## Strain along [100] under uniaxial stress as a control on the minimum direct gap of Rb2BrF (P4/mbm)

This section traces a search for the strain along [100] under uniaxial stress at which the minimum direct gap of Rb2BrF (P4/mbm) equals 3.57 eV, within 0.01 eV, based on PBE calculations performed in the unnamed code. No settings other than -1, -0.5, 0, +0.5 and +1 % were considered in the runs.

Starting at 0 %, the result is 3.59 eV. As the result is too high and the direction of change is not yet known, a second calculation at -0.5 % follows, giving 3.61 eV. From a linear estimate based on the last two runs, the target should lie near +0.50 %. A run at the nearest available setting, +0.5 %, gives 3.57 eV. With the result now inside the tolerance, the search ends. It required three runs in all.